The question was at which biaxial strain in the (001) plane the minimum direct gap of Ga3AlN4 (Pm) reaches 2.381 eV, within 0.009 eV. It was answered by calculations with PBE in Quantum ESPRESSO 7.5. No runs can be made at settings other than -2.25, -1.5, -0.75 and 0 %.

At 0 %, the first run gave 2.249 eV. Since the first run already used an extreme setting and its value came out too low, the search could only continue in one direction. The next run was made at -0.75 %, which gave 2.306 eV. A linear estimate from the last two runs puts the target at about -1.74 %, so the nearest setting available, -1.5 %, was used next. It gave 2.356 eV. The direction was right but the step too short, so the search went on to -2.25 %, which gave 2.399 eV. Neither -2.25 % nor -1.5 % gives a result within the tolerance, although the target of 2.381 eV lies between their results and no available setting lies between them. The closest value, 2.399 eV, was obtained with -2.25 %. The target would be reached at about -1.94 % on a straight line between the two.